This search goes through 13 crystals that contain mercury to find a band gap of 2.45 eV, within 0.10 eV. One candidate is calculated at a time, using mBJ in VASP 6.6.1. The crystal structures were relaxed beforehand with PBEsol. The table below gives the mean atomic mass of each candidate, known in advance.

```
candidate          mean atomic mass (u)
Cd4HgSe4S (R3m)                   99.82
HgPbS2 (P3m1)                    117.98
MgCdHgS3 (P3m1)                   72.25
Hg2SeS (P-4m2)                   128.05
HfHgO3 (R32)                      85.42
Rb3KHg2O4 (Amm2)                  76.07
Mg2HgO3 (P-3m1)                   49.53
MgZn3Hg2Se6 (Cm)                  91.29
Mg3Zn2HgO6 (C2)                   41.69
ZnHgSe2 (R3m)                    105.98
RbK3Hg2O4 (Amm2)                  66.79
CsHgSb (P6_3/mmc)                151.75
HgAl2Se4 (I-4)                    81.49
```

Among crystals that contain mercury, a higher mean atomic mass mostly goes with a smaller band gap, according to earlier results. The search uses this as a guide.

The first calculation, for Rb3KHg2O4, gives 3.69 eV. That is too high, so the next candidate has a higher mean atomic mass: ZnHgSe2, with 105.98 u. It gives 1.01 eV. The last two results, on a straight line, point to a mean atomic mass of about 89.91 u. Among those left, MgZn3Hg2Se6 is closest with 91.29 u. Its result is 1.48 eV. The result is below the target. A crystal with a lower mean atomic mass is next, HgAl2Se4 at 81.49 u, and it gives 2.36 eV. That matches the target of 2.45 eV, so this is the crystal sought. The search stops here.